To identify, among 12 crystals of space group C2, a crystal with an effective hole mass of 0.6 mₑ to within 0.1 mₑ, LAK calculations in VASP 6.6.1 are carried out for one candidate after another. All structures had been relaxed beforehand at the PBE level.

From earlier work, the minimum direct gap is available for each of the candidates, and is collected in the following table.

| candidate | minimum direct gap (eV) |
|---|---|
| InB3O6 | 4.206 |
| Lu2TaNbO8 | 4.329 |
| SnSiO4 | 3.065 |
| MgHfSi2O7 | 5.529 |
| Ge3Pb2C5 | 1.358 |
| Y2TaNbO8 | 4.475 |
| SiGe3S8 | 2.625 |
| ScB3O6 | 5.194 |
| Si3Pb2C5 | 2.516 |
| LaB3O6 | 5.506 |
| TiSiO4 | 4.158 |
| Si2CO6 | 6.905 |

Among crystals of space group C2, a larger minimum direct gap has generally gone together with a larger effective hole mass in earlier results. The search makes use of this.

We begin with MgHfSi2O7, which gives 2.7 mₑ.

As the result exceeds the target, the next candidate should have a smaller minimum direct gap. Ge3Pb2C5, with 1.358 eV, yields 0.3 mₑ.

Of the candidates not yet calculated, Si3Pb2C5, with a minimum direct gap of 2.516 eV, lies nearest to the linear estimate of 1.879 eV. It gives 0.6 mₑ.

This is the crystal that was looked for, and no further candidates need be examined.